**Searching crystals of space group R-3m for a chosen elastic constant C11**

Out of 12 crystals of space group R-3m, which one comes to an elastic constant C11 of 377.99 GPa, within 10.00 GPa? We check the candidates one after another with SevenNet-0 in SevenNet.

From previous calculations, the candidates have these values of mean nearest-neighbour distance:

\begin{tabular}{lr}
\hline
candidate & mean nearest-neighbour distance (Å) \\
\hline
LuAgF4 & 2.251 \\
ScZrC2 & 2.353 \\
DyScTe2 & 2.963 \\
Nb2SiC & 2.339 \\
Cs2ClF & 3.221 \\
Rb4AsF & 3.023 \\
Hf6TiC7 & 2.300 \\
Cu3AgO2 & 1.920 \\
Ga5Co2Ru3 & 2.518 \\
Pb2TeSe & 3.168 \\
Fe3Co3S8 & 2.180 \\
VMoN2 & 2.085 \\
\hline
\end{tabular}

Previous results give us a rule of thumb for crystals of space group R-3m. When their mean nearest-neighbour distance is larger, their elastic constant C11 is mostly lower, and this guides the choice.

First up is Nb2SiC, and its elastic constant C11 is 261.40 GPa.

The result is below the target, so we turn to a crystal with a smaller mean nearest-neighbour distance, namely VMoN2 (2.085 Å), which gives 384.66 GPa.

This is the crystal we were looking for.